Target: a formation energy of -3.2570 eV/atom, within 0.1000 eV/atom. The candidates are 14 crystals of space group P4/mmm. We run r2SCAN calculations in the unnamed plane-wave code, one crystal after another.

The table below shows the volume per atom for each candidate. These values come from earlier calculations.

| candidate | volume per atom (Å³) |
|---|---|
| LiZnPt2 | 13.31 |
| Nb3In | 18.86 |
| NbMoGe4 | 15.62 |
| ScInP2 | 20.04 |
| TiNbAl5Mo | 15.75 |
| Mg6Zn2GaN | 20.12 |
| SrMgO2 | 13.96 |
| LiSn2BiO6 | 13.00 |
| CaHfAl2O6 | 9.67 |
| LuYSc2O6 | 12.56 |
| InPd2Sn | 18.62 |
| Zn3SnO4 | 11.72 |
| LaSc2S4I | 30.78 |
| Ta2Al5Cu | 15.46 |

We pick candidates using earlier results for crystals of space group P4/mmm. In that group, volumes per atom and formation energies mostly rise together.

Candidate 1 is Ta2Al5Cu. It gives -0.2287 eV/atom. Since the value is too high, we look for a smaller volume per atom. CaHfAl2O6 has 9.67 Å³. It gives -3.1927 eV/atom. This crystal meets the target of -3.2570 eV/atom within the tolerance. We stop here, after two runs.